Target: a volume per atom of 13.43 Å³ for Ni5AuSn2 (Amm2), with a tolerance of 0.01 Å³. We vary the strain along [010] under uniaxial stress and calculate each case with PBEsol in GPAW. Only -4.5, -3, -1.5 and 0 % are possible settings for a run here.

At -4.5 % the result is 13.24 Å³. So far the result is too low. The physics helps here: stretching a crystal usually gives it more volume. Following that, we run -3 % and obtain 13.31 Å³. Drawing a line through the last two points puts the target near -0.4 %. We take 0 %, the closest option, and get 13.44 Å³. That is inside the tolerance. No further runs are needed.